Finding the strain along [001] under uniaxial stress that gives BiSbAs2O8 (Pm) its target density

The question for BiSbAs2O8 (Pm) is at which strain along [001] under uniaxial stress its density reaches 5.49 g/cm³, within 0.01 g/cm³. We answer it with rVV10 calculations in the unnamed code. For this study, runs are limited to 0, +1, +2 and +3 %, with nothing in between.

The first run, at 0 %, gives 5.58 g/cm³.

So far the result is too high. We know that stretching a crystal usually lowers its density, so that points to +2 % as the next setting. It gives 5.52 g/cm³.

A straight line through the last two runs reaches the target at about +3.0 %. The nearest available setting is +3 %, which gives 5.49 g/cm³.

That is inside the tolerance, so the search stops here after three runs.